Target: a band gap of 0.545 eV for W2Mo2Se7S (P3m1), to within 0.010 eV. Variable: biaxial strain in the (0001) plane. Calculations: PBEsol, SIESTA 5.4.2. The calculations used structures previously relaxed with r2SCAN+rVV10. Calculations are available only at 0, +0.5, +1 and +1.5 %.

An initial calculation at +1 % gives 0.354 eV.
This is too low. The direction of the dependence is not yet known, so a second run is made at 0 %. It gives 0.541 eV.
This is within the tolerance of the target, and the search ends.